Adjustment of biaxial strain in the (110) plane to meet a minimum direct gap specification for Al2Ga3InP6 (P-4m2)

The task is to locate the biaxial strain in the (110) plane at which Al2Ga3InP6 (P-4m2) reaches a minimum direct gap of 1.40 eV, with a tolerance of 0.01 eV. Calculations were done with PBE+D3(BJ) in GPAW. All geometries come from an earlier relaxation with PBEsol. Only the following settings can be checked: -3, -2, -1 and 0 %.

First, at -3 %: 1.21 eV. The first run used the setting at one end of the range, and its value came out too low. Only settings on one side remain, so -1 % is next. It gives 1.41 eV. Since this is within tolerance, the search ends after two runs.